Adjustment of share of Ru replaced by Ni for a prescribed density of AlRu (CsCl type)

The share of Ru replaced by Ni at which the density of AlRu (CsCl type) comes to 7.83 g/cm³, within 0.09 g/cm³, is sought. Calculations were performed with r2SCAN in the unnamed plane-wave code. No settings other than 0, 25, 50, 75 and 100 % were considered in the calculations.

First, a run at 50 % is performed, giving 7.10 g/cm³.

This is too low, and the direction cannot be told from one run, so a second run is made at 0 %, giving 8.02 g/cm³.

The target is enclosed by the runs at 0 % and 50 %. The intermediate setting 25 % is therefore used, and 7.56 g/cm³ is obtained.

No setting met the tolerance. The target 7.83 g/cm³ lies between the results for the neighbouring settings 0 % and 25 %, but neither result falls within the tolerance. The closest result, 8.02 g/cm³, was obtained with 0 %. A linear interpolation between the two results reaches the target at about 10 %.